Question: at which biaxial strain in the (001) plane does the volume per atom of LiScTeS (Pmm2) reach 22.710 Å³, within 0.040 Å³? I answer it with PET-OMat-S calculations in UPET. My calculations are restricted to -3, -2, -1 and 0 %, so the answer has to come from those runs.

At -2 % the first run gives 22.218 Å³.

The last result is too low, and stretching a crystal usually gives it more volume. I therefore chose 0 % as the next setting. Result: 22.718 Å³.

This is close enough to 22.710 Å³, and the search ends.

Interpolated between the runs, the value would be exactly 22.710 Å³ at roughly -0.03 %.